The volume per atom of CoCuAg2 (Pmm2) should reach 13.703 Å³, within 0.060 Å³. The pressure needed for this is found by EAM calculations in LAMMPS 22 Jul 2025. Calculations are available only at 0, 3, 6, 9 and 12 GPa.

Starting at 0 GPa, the result is 14.587 Å³. The value so far is too high. Since pressure lowers the volume per atom, the next setting is 3 GPa, which gives 14.262 Å³.

Fitting a straight line to the last two runs puts the target near 8.2 GPa. At 9 GPa, the nearest available setting, the result is 13.696 Å³. This lies within the tolerance, and the search is complete.